The question here is at which strain along [001] under uniaxial stress the uniaxial stress of Ba2ZrTiO6 (P4/mmm) reaches -2.905 GPa, within 0.300 GPa. I answered it with PBEsol calculations in VASP. Only a fixed set of settings could be run, namely -1, -0.5, +0.5 and +1 %.

I began at +0.5 %, which gave 1.355 GPa. The last result was too high, and because more stretching needs more tensile stress, the following run used -1 %. It returned -2.919 GPa. Since this value lies within the tolerance, no further runs were needed, and the search took two runs in total. Between the runs, the value of -2.905 GPa would be met exactly at roughly -0.995 %.